# Finding the pressure at which KInP2S7 (C2) reaches the wanted density

My goal was a density of 2.603 g/cm³ for KInP2S7 (C2), within 0.010 g/cm³, by adjusting the pressure. I did the calculations in the unnamed code at the HSE06 level. Any run I do has to be at one of 0, 0.5, 1 and 2 GPa, as no other settings are possible.

The first calculation was at 0 GPa. It came out at 2.506 g/cm³. The last result was too low, and since pressure raises the density, 1 GPa was the sensible next setting. That run gave 2.673 g/cm³. The last two runs, joined by a straight line, point to about 0.58 GPa. I went with 0.5 GPa, the closest I could do, which gave 2.602 g/cm³. That falls within the tolerance, so I did not need further runs. It took three runs in all.